### Which of the films with (0001) faces has the required surface energy

Target: a surface energy of 0.53 J/m², within 0.06 J/m². Candidates: 12 films with (0001) faces. Method: PET-OMAD-S in UPET, one crystal per run.

The mean nearest-neighbour distances of the candidates, known from earlier calculations, are as follows:

\begin{tabular}{lrrr}
\hline
candidate & crystal structure & film & mean nearest-neighbour distance (Å) \\
\hline
HfCu2P2(0001) & P-3m1 & 18.2 Å & 2.33 \\
NbGe2(0001) & P6\_222 & 9.0 Å & 2.62 \\
Na3Bi(0001) & P6\_3/mmc & 9.6 Å & 3.15 \\
Al(0001) & P6\_3/mmc & 4.7 Å & 2.83 \\
GaInO3(0001) & R-3 & 18.8 Å & 1.99 \\
Rh3W(0001) & P6\_3/mmc & 4.4 Å & 2.50 \\
Mg3Au(0001) & P6\_3/mmc & 4.3 Å & 2.75 \\
TaSiGe(0001) & P3\_212 & 11.1 Å & 2.59 \\
Ga3Pt2(0001) & P-3m1 & 21.0 Å & 2.54 \\
Cu(0001) & P6\_3/mmc & 10.4 Å & 2.51 \\
Zn3Cu(0001) & P6\_3/mmc & 8.6 Å & 2.61 \\
WPb2(0001) & P6\_222 & 12.7 Å & 2.85 \\
\hline
\end{tabular}

Among films with (0001) faces, a larger mean nearest-neighbour distance has mostly gone with a lower surface energy in earlier results, and this guides which candidate to try next.

We start with Rh3W(0001). It gives 2.27 J/m². That is above the target, so the next candidate should have a larger mean nearest-neighbour distance: WPb2(0001), whose mean nearest-neighbour distance is 2.85 Å. It gives 0.50 J/m². This is close enough to the target, and the search among the candidates ends here after two runs.